We search 8 films that contain sodium for an ionisation energy of 3.9 eV within 0.2 eV, running LDA in CP2K on one candidate after another. The structures are relaxed with r2SCAN first and then used as they are.

The following table gives the band gap of the candidates, taken from earlier calculations.

| candidate | crystal structure | film | band gap (eV) |
|---|---|---|---|
| NaIO4(001) | I4_1/a | 5.7 Å | 2.72 |
| Na3BrCl2(110) | I4/mmm | 5.7 Å | 4.62 |
| NaMgF3(001) | Pnma | 10.7 Å | 5.69 |
| NaCdSb(010) | Pnma | 9.4 Å | 0.25 |
| Na3SbS4(001) | I-43m | 7.1 Å | 2.03 |
| KNaTe(001) | Pnma | 9.2 Å | 1.75 |
| NaSbO3(11-20) | R-3 | 8.0 Å | 1.80 |
| NaNiO2(100) | C2/m | 5.0 Å | 0.21 |

Among films that contain sodium, those with a larger band gap mostly have a higher ionisation energy, according to earlier results. We use this to choose the next candidate. Starting with NaMgF3(001), we obtain 8.3 eV. Too high. The next choice is NaCdSb(010), with a smaller band gap of 0.25 eV, and it returns 4.0 eV. The result lies within the tolerance, so this is the crystal we look for, found after two runs.